Finding the biaxial strain in the (001) plane that gives WMoO6 (Pm) a chosen band gap

Our task is to find the biaxial strain in the (001) plane at which WMoO6 (Pm) has a band gap of 0.87 eV, within 0.03 eV. Calculations with LDA, run in SIESTA, will answer it. The crystal structures used here had been relaxed beforehand with rev-vdW-DF2. The choice is restricted to -2, -1, 0, +1 and +2 %, since these are the only settings at which a run can be made.

The search opens with a run at 0 %, which gives 1.21 eV. Too high, then. One point says nothing about direction, so we add a run at −2 % and obtain 0.87 eV. That is close enough to the target of 0.87 eV, so we stop.